To find at which biaxial strain in the (010) plane the density of NiAg2Pd (Pmmm) comes to 10.376 g/cm³, within 0.006 g/cm³, we ran calculations with EAM in LAMMPS. Runs are possible at -0.8, 0, +0.8 and +1.6 % and at no other setting.

The search begins at 0 %. The result is 10.449 g/cm³.

So far the result is too high. It is known that stretching a crystal usually lowers its density, and this points to +0.8 % as the next setting. That run gives 10.409 g/cm³.

From the last two runs, a linear estimate places the target near +1.46 %. The run at +1.6 %, the nearest available setting, gives 10.372 g/cm³.

This meets the tolerance, and no further runs are needed.